For Au2PbSbP (Amm2), the density is to reach 9.30 g/cm³, within 0.02 g/cm³. The biaxial strain in the (001) plane needed for this is found with SevenNet-l3i5 calculations in SevenNet. The available runs are limited to 0, +1.5, +3 and +4.5 %.

The first setting is 0 %. It gives 9.45 g/cm³. The next run uses +1.5 % and gives 9.35 g/cm³. This choice follows from the last result, which was too high, and from the fact that stretching a crystal usually lowers its density. The target is not yet reached, though the step went the right way. The next run at +4.5 % gives 9.12 g/cm³. The results at +1.5 % and +4.5 % enclose the target. The next run is at +3 %, which lies between them. It gives 9.24 g/cm³. No setting meets the target of 9.30 g/cm³. It lies between the results for +1.5 % and +3 %, which are neighbours. Both miss the tolerance. The nearest result is 9.35 g/cm³, from +1.5 %. Linear interpolation puts the target at about +2.2 %.